Our target is a formation energy of −1.18 eV/atom, with a tolerance of 0.10 eV/atom. The candidates are 12 crystals that contain titanium. We compute their formation energies one by one with MACE-MPA-0 in MACE 0.3.16. For each candidate, the mean nearest-neighbour distance is known from earlier work. We list them here.

```json
[
  {"candidate": "TiOs", "structure": "CsCl type", "mean nearest-neighbour distance (Å)": 2.68},
  {"candidate": "TiCoPtRu", "structure": "Pmmm", "mean nearest-neighbour distance (Å)": 2.66},
  {"candidate": "TiTaZnSi", "structure": "Fmmm", "mean nearest-neighbour distance (Å)": 2.75},
  {"candidate": "Ti4C3N", "structure": "Pm-3m", "mean nearest-neighbour distance (Å)": 2.16},
  {"candidate": "Ba2CaTi3O9", "structure": "P4/mmm", "mean nearest-neighbour distance (Å)": 2.14},
  {"candidate": "SrTiRuPbO6", "structure": "P4mm", "mean nearest-neighbour distance (Å)": 2.13},
  {"candidate": "Ti3SnO8", "structure": "R-3", "mean nearest-neighbour distance (Å)": 2.00},
  {"candidate": "Sr2TiTaO6", "structure": "P4/mmm", "mean nearest-neighbour distance (Å)": 2.15},
  {"candidate": "TiTaAl4Co6", "structure": "Pmm2", "mean nearest-neighbour distance (Å)": 2.51},
  {"candidate": "TiO", "structure": "C2/m", "mean nearest-neighbour distance (Å)": 2.05},
  {"candidate": "Zr2HfTiO8", "structure": "C222", "mean nearest-neighbour distance (Å)": 2.04},
  {"candidate": "Hf3TiSi4", "structure": "Cmmm", "mean nearest-neighbour distance (Å)": 2.61}
]
```

Among crystals that contain titanium, a larger mean nearest-neighbour distance mostly goes with a higher formation energy. This is known from earlier results. It helps us choose the next candidate. Step 1: calculate Ti3SnO8. The result is −2.65 eV/atom. The last result lies below the target. We pick Ti4C3N, since its mean nearest-neighbour distance of 2.16 Å is larger. Its result is −1.11 eV/atom. This is within the tolerance. So this crystal is the one we were looking for.